# Finding the pressure that gives Ti3AlC (Pm-3m) its target lattice parameter a

This memo tracks a search: for Ti3AlC (Pm-3m), what pressure brings the lattice parameter a to 4.1669 Å within 0.0030 Å? Each run uses PBE in SIESTA. The settings available for runs are 0, 2, 4 and 6 GPa, and only those.

The first run, at 0 GPa, gives 4.1839 Å.

So far the result is too high. We know that pressure usually shortens the lattice parameters, so that points to 4 GPa as the next setting. It gives 4.1494 Å.

A linear estimate from the last two points puts the target near 2.0 GPa, so we run the closest setting, 2 GPa, and get 4.1672 Å.

That result is within the tolerance, which wraps up the search after three runs.